The question was at which biaxial strain in the (001) plane the band gap of Si5SnC6 (Cm) reaches 2.65 eV, within 0.01 eV. We answered it with HSE06 calculations in VASP. All calculations started from structures that had been relaxed with r2SCAN. Runs were only possible at -3.6, -2.4, -1.2 and 0 %.

At 0 %, the first calculation gave 2.92 eV. After the first run at the end of the range gave too high a value, the only settings left were on one side of it. We ran -2.4 % next. The result was 2.75 eV.

The last two runs, joined by a straight line, pointed to about -3.8 %. The next run was at -3.6 %, the nearest available setting, and gave 2.65 eV. That result met the target of 2.65 eV, and no further runs were made.